Search among crystals of space group P3m1 that contain selenium for a given shear modulus

Which of the 11 crystals of space group P3m1 that contain selenium reaches a shear modulus of 18 GPa, within 1 GPa? To answer this, PBEsol calculations in GPAW 26.7.0 are run for one candidate at a time. From earlier calculations, the volumes per atom of the candidates are as follows.

\begin{tabular}{lr}
\hline
candidate & volume per atom (Å³) \\
\hline
ZnCd2Te2Se & 29.8 \\
Sn2PbTe2Se & 30.0 \\
ZnHgTeSe & 28.3 \\
Zn3HgSeS3 & 21.5 \\
MgZn2SeS2 & 21.4 \\
ZnCdSeS & 23.4 \\
BeCd2Se3 & 24.2 \\
Zn2CdTe2Se & 27.8 \\
MgZnSeS & 22.5 \\
Hg4Se3S & 28.2 \\
Cd2Hg2Te3Se & 32.8 \\
\hline
\end{tabular}

In earlier results for crystals of space group P3m1 that contain selenium, the shear modulus is mostly lower where the volume per atom is larger. This is used to choose the next candidate.

For MgZn2SeS2, the first candidate, the shear modulus comes out as 24 GPa. The value lies above the target, so the search turns to a larger volume per atom and takes BeCd2Se3, at 24.2 Å³. This gives 19 GPa. This crystal is the one the search was looking for, found after two runs.